For CoMo2 (fluorite), which pressure gives a density of 9.04 g/cm³, within 0.02 g/cm³? Each run is a PBE calculation in GPAW 26.7.0. Runs can be made only at 0, 2.5, 5 and 10 GPa. Settings in between cannot be run.

The search begins at 0 GPa, with a result of 8.83 g/cm³. Because pressure raises the density and the current value is too low, the next setting to try is 2.5 GPa. This yields 8.94 g/cm³. The last two runs define a straight line. It hits the target near 4.8 GPa. The run at 5 GPa, the nearest setting, gives 9.04 g/cm³. The target was 9.04 g/cm³. This result is within the tolerance, so the search ends.